Formation energy as a selection criterion within crystals that contain lead

Among 11 crystals that contain lead, which has a formation energy of −0.612 eV/atom, within 0.100 eV/atom? To find out, we calculated the formation energy of one candidate at a time with PW91 in SIESTA 5.4.2.

The table below gives the volume per atom for each candidate, as obtained in earlier calculations.

| candidate | volume per atom (Å³) |
|---|---|
| Cs2SnPbBr3Cl3 (Pm) | 36.92 |
| SiGe2Pb3 (P3m1) | 33.27 |
| Pb8Se5S3 (C2/m) | 29.32 |
| SrTi2PbO6 (P4/mmm) | 12.37 |
| ZrSnPb2O6 (R3m) | 14.76 |
| BaTi2PbO6 (P4/mmm) | 12.78 |
| Pb6SeS5 (P-6m2) | 33.84 |
| Cs2Pb2Br3Cl3 (P-4m2) | 41.02 |
| Ni3PtPb4 (R3m) | 19.86 |
| Li2MgPb (P6_3/mmc) | 23.42 |
| SrHf2PbO6 (P4/mmm) | 14.29 |

Earlier results for crystals that contain lead show that those with a larger volume per atom mostly have a higher formation energy. We use this to guide the choice of candidates.

A first calculation for BaTi2PbO6 gives −2.865 eV/atom. Too low a value calls for a larger volume per atom. The next candidate is SiGe2Pb3, at 33.27 Å³, and it gives 0.309 eV/atom. A straight line through the last two results puts the target at a volume per atom of about 27.32 Å³. Of the candidates left, Pb8Se5S3 comes nearest (29.32 Å³), and it gives −0.642 eV/atom. That matches the target of −0.612 eV/atom, so this is the crystal sought, found after three runs.